Target: a change in volume per atom of -4.0 % for Rb2HgF4 (I4/mmm), within 0.1 %, set by pressure. Runs use AM05 in SIESTA. Calculations are available only at 0.5, 1, 1.5 and 2 GPa.

A first run at 0.5 GPa yields -1.1 %. With the first run at an extreme setting giving too high a value, the search can continue on one side only. It continues with 1 GPa, which gives -2.2 %. By a straight line through the last two results, the target lies at about 1.82 GPa. Run at the nearest setting, 2 GPa: -4.0 %. This meets the target within the tolerance, and no further runs are needed.

The table lists every run above in the order in which it was made.

| pressure (GPa) | change in volume (%) |
|---|---|
| 0.5 | -1.1 |
| 1 | -2.2 |
| 2 | -4.0 |